**Finding the pressure that gives MoB (I4_1/amd) a chosen volume per atom**

The aim is to find the pressure that brings the volume per atom of MoB (I4_1/amd) to 9.97 Å³, to within 0.01 Å³. Calculations use HSE06 in the unnamed plane-wave code. Runs can only be done at 0, 2, 4 and 6 GPa.

The first run, at 0 GPa, gives 10.14 Å³. Next comes 4 GPa, chosen because pressure lowers the volume per atom and the value so far is too high. This run gives 10.02 Å³. The linear estimate from the last two runs is about 5.7 GPa. At 6 GPa, the nearest setting available, the result is 9.97 Å³. The target of 9.97 Å³ is thus met within the tolerance after three runs.

The following table gives each run in turn, from first to last.

| pressure (GPa) | volume per atom (Å³) |
|---|---|
| 0 | 10.14 |
| 4 | 10.02 |
| 6 | 9.97 |